Target: a Young's modulus of 30.6 GPa, within 2.0 GPa, among 11 crystals of space group R-3m. Candidates are computed one by one using PBE+D3(BJ) in the unnamed code.

Below are the volumes per atom of the candidates, as found in earlier calculations.

| candidate | volume per atom (Å³) |
|---|---|
| Bi2Te3 | 33.65 |
| Bi4Te3Se3 | 30.78 |
| Nb2Mo2O11 | 15.68 |
| MnPbI4 | 36.54 |
| ZnPbI4 | 35.98 |
| NaAsSe2 | 22.40 |
| BP | 11.49 |
| Bi3SbSe6 | 27.70 |
| GaS | 21.59 |
| In2Te3 | 29.98 |
| Bi2Te2S | 30.64 |

Earlier results show that, for crystals of space group R-3m, the Young's modulus is mostly lower when the volume per atom is larger. This guides which candidate comes next.

We start with ZnPbI4, which gives 14.8 GPa. Too low. Next is Bi4Te3Se3, with the smaller volume per atom of 30.78 Å³, giving 58.3 GPa. The last two results, joined by a straight line, suggest a volume per atom of roughly 34.09 Å³. The remaining candidate nearest to it, Bi2Te3 at 33.65 Å³, yields 57.4 GPa. The search ends without a match. The results so far and the search rule put the wanted volume per atom between 33.65 Å³ and 35.98 Å³, and no untried candidate falls in that range. The closest result was that of ZnPbI4, at 14.8 GPa.